Here is our question. At which biaxial strain in the (0001) plane does the density of TiVN2 (R-3m) reach 5.99 g/cm³, within 0.01 g/cm³? We answer it with PBEsol calculations in VASP 6.6.1. Keep in mind that only a few settings are available. They are -2.25, -1.5, -0.75 and 0 %.

At 0 %, the first calculation yields 5.93 g/cm³. The current value is too low. Here the physics helps, since stretching a crystal usually lowers its density. The next setting is therefore -0.75 %. It gives 5.99 g/cm³. We have hit the target within the tolerance. The search is over.